**Selecting among crystals of three elements by volume per atom**

Calculations with PBE+D3(BJ) in GPAW 26.7.0 determine the volume per atom of 13 crystals of three elements, one at a time, until one comes to 34.758 Å³, within 0.500 Å³.

The mean atomic mass is already known for each candidate:

| candidate | mean atomic mass (u) |
|---|---|
| CuAsCl4 (C2/m) | 47 |
| GaIn2Se3 (Cm) | 89 |
| Pt2Te3S (P3m1) | 134 |
| InB3N4 (P-6m2) | 25 |
| CdHg2Te3 (P3m1) | 149 |
| VW3S8 (Pmm2) | 72 |
| CaCdBr4 (C2/m) | 79 |
| HfTiS6 (Pm) | 52 |
| NbSbS4 (P-6m2) | 57 |
| Hf2VSe6 (C2/m) | 98 |
| ZnCuS2 (P-4m2) | 48 |
| Al3Sb2As (Imm2) | 67 |
| Mo4Se7S (P3m1) | 81 |

Among crystals of three elements, a higher mean atomic mass has mostly gone with a larger volume per atom in earlier results. The search uses this to pick the next candidate.

First, Al3Sb2As is calculated: 26.779 Å³. Too low, so the search moves to a higher mean atomic mass. Hf2VSe6, with 98 u, gives 22.508 Å³. The result for Hf2VSe6 moved away from the target, against the rule of thumb. So the mean atomic mass is not all that counts, and the search goes on. With the value too low, the next candidate is CdHg2Te3, with a higher mean atomic mass (149 u). It yields 34.790 Å³. This is the crystal that was looked for, and the search ends.